In this example we want to find the pressure at which the volume per atom of Si2GeCO8 (P3) comes to 11.96 Å³, within 0.10 Å³. We answer this with calculations using PBE in VASP. Only 0, 5, 10 and 15 GPa are available as settings for the runs, and any answer must be chosen from among them.

We begin with a first run at 0 GPa, which gives 14.08 Å³.

Because the current value is too high, we need to push it the other way. Here a basic physical fact helps: pressure lowers the volume per atom. Following it, we choose 10 GPa and obtain 12.49 Å³.

Using a straight line through the last two points, we estimate that the target lies at about 13.3 GPa. The run at 15 GPa, the nearest available setting, yields 12.00 Å³.

The result lies within the tolerance, which means the search is finished. Reaching 11.96 Å³ took three runs.